Search among crystals that contain copper for a crystal with a given elastic constant C11

Aim: a crystal among 14 crystals that contain copper with an elastic constant C11 of 97 GPa, within 8 GPa. Method: EAM in LAMMPS, one candidate at a time. Known values of the mean nearest-neighbour distance, from earlier calculations, for each candidate:

```
candidate,structure,mean nearest-neighbour distance (Å)
TaAlCuPt,F-43m,2.723
Ta2Cu3Ag,P3m1,2.672
CoCu5,P4/mmm,2.535
CoCu2Ag,R-3m,2.561
AlNiCuAu,F-43m,2.632
Ti2Al2Cu,R3m,2.775
CoNi2Cu2,R3m,2.498
AlCu2Mo,F-43m,2.644
Co2CuAg,P-6m2,2.559
Co2Ni3Cu3,P4mm,2.498
AlCu2Pt,P-3m1,2.619
Cu3Pt2,I4/mmm,2.570
TiCu4Ag,F-43m,2.589
Co3Cu2,P-3m1,2.376
```

For crystals that contain copper, earlier results show the mean nearest-neighbour distance and the elastic constant C11 mostly moving in opposite directions: a larger mean nearest-neighbour distance, a lower elastic constant C11. I choose the candidates with this in mind.

I begin with AlCu2Pt and obtain an elastic constant C11 of 166 GPa. With the result above the target, I go to a larger mean nearest-neighbour distance and calculate TaAlCuPt (2.723 Å). It gives 99 GPa. The calculation for TaAlCuPt gives 99 GPa, which meets the target of 97 GPa. The search is finished after two runs.